This search looks for the thickness of a film with (110) faces at which the surface energy of MgHfN2 (I-42d) hits 1.841 J/m² to within 0.004 J/m², using PBE as implemented in CP2K. Calculations can be done at 3.4, 5.1, 6.9 and 8.6 Å, and at no other setting.

Our first setting is 3.4 Å. It gives 1.723 J/m².

The first run sat at one end of the available range and came out too low, so only settings on one side remain. The next run uses 5.1 Å and gives 1.843 J/m². The result lies within the tolerance, and we stop the search at this point.